## Finding a crystal with a given minimum direct gap among crystals that contain oxygen

The task is to find which of 11 crystals that contain oxygen has a minimum direct gap of 3.9 eV, within 0.1 eV. For this, the minimum direct gap of one candidate after another is calculated with G0W0@PBE, using VASP 6.6.1. A different method, PBE, had been used to relax the crystal structures before these calculations were made.

Each candidate has a known mean atomic mass, and these values are listed in the following table.

| candidate | structure | mean atomic mass (u) |
|---|---|---|
| Si3SnO8 | C2/m | 27.58 |
| CdAs2O6 | P-31m | 39.81 |
| AlGaN2O8 | C2 | 21.06 |
| SiGeO4 | P6_3 | 27.45 |
| RbTaO3 | cubic perovskite | 62.88 |
| Ba2ZrO4 | I4/mmm | 61.41 |
| Si3GeO8 | Immm | 23.74 |
| LiIO4 | I4_1/a | 32.97 |
| BaCaTi2O6 | Pmm2 | 36.91 |
| Cu3AgSO | R3m | 57.76 |
| GeO2 | P6_222 | 34.88 |

Among crystals that contain oxygen, a higher mean atomic mass has mostly been found together with a smaller minimum direct gap in earlier results. The search is guided by this rule. First, RbTaO3 is calculated, and a value of 3.5 eV is found. The result lies below the target. For this reason Cu3AgSO is taken next, as its mean atomic mass is lower (57.76 u). A value of 1.8 eV is obtained. For Cu3AgSO, the result moved away from the target rather than towards it. It can be seen that mean atomic mass is not the only thing that matters. The search is therefore carried on. A lower mean atomic mass should bring the value up, so CdAs2O6 is chosen, with 39.81 u. Its result is 4.0 eV. Since the result is close enough to the target, 3.9 eV, this crystal is taken as the answer.